This section looks among 10 crystals that contain lanthanum for one whose volume per atom lies within 0.400 Å³ of 11.272 Å³. Each candidate was calculated in turn with LDA in VASP. The following table gives the known mean atomic mass for every candidate.

```
candidate,mean atomic mass (u)
LaMg2Cu9 (P6_3/mmc),63
LaGe2 (P6/mmm),95
La2Co3Cu3 (Pmmm),81
Ba2LaTaO6 (R-3),69
LaSc2AlO6 (R3),35
LaLu2YO6 (P-3m1),67
LaTiSi (I4_1md),72
La2AlRuS6 (P4/mmm),60
LaMgAlO4 (I4mm),36
LiLaP2O7 (I-4m2),29
```

For crystals that contain lanthanum, earlier results indicate that the volume per atom is mostly larger where the mean atomic mass is higher. I chose the candidates accordingly.

I began with LaGe2, which gave 22.678 Å³. The value was too high. LaMgAlO4 has a lower mean atomic mass (36 u) and gave 11.488 Å³. Its value matches the target of 11.272 Å³ within the tolerance, so this is the crystal I was looking for.